Our question: which of 10 crystals that contain lithium has an electronic permittivity of 2.6, within 0.1? We calculate the electronic permittivity for one candidate at a time, with PBE in VASP 6.6.1.

We already know the minimum direct gap of every candidate from earlier calculations. Here they are.

| candidate | minimum direct gap (eV) |
|---|---|
| Li2O (antifluorite) | 5.2 |
| Li2TaNbO6 (P4mm) | 2.7 |
| LiNO2 (Imm2) | 2.3 |
| LiPbIO (C2/m) | 2.5 |
| Li2PdO2 (Immm) | 1.7 |
| LiCuHBr (R3m) | 2.3 |
| CsLiMoO4 (I-4) | 4.5 |
| Li8SeS3 (Pm-3m) | 3.1 |
| Li2ScAlO4 (P-3m1) | 3.5 |
| Li4H3ClO3 (P2_1/m) | 4.7 |

Here a rule from crystals that contain lithium helps. As the minimum direct gap goes up, the electronic permittivity mostly goes down in these crystals. We choose accordingly. First up: LiCuHBr. We get an electronic permittivity of 4.3. Since the value exceeds the target, the next candidate should have a larger minimum direct gap. This is CsLiMoO4, at 4.5 eV, which yields 2.6. This crystal is the one we were looking for.